### Tuning the ionisation energy of InAs (wurtzite) through the thickness of a film with (10-10) faces

Here is our question. At which thickness of a film with (10-10) faces does the ionisation energy of InAs (wurtzite) reach 5.155 eV, within 0.010 eV? We answer it with LDA calculations in VASP 6.6.1. All structures had been relaxed in advance. That relaxation used PBE, a different method. Only the following settings can be chosen for a run: 3.8, 7.5, 11.3 and 15.1 Å.

Our starting point is 11.3 Å. There the calculation gives 5.100 eV.

The target is higher than this. With only one run, the direction is unknown. So we also calculate at 7.5 Å, which yields 5.158 eV.

This result is within the tolerance. No more runs are needed.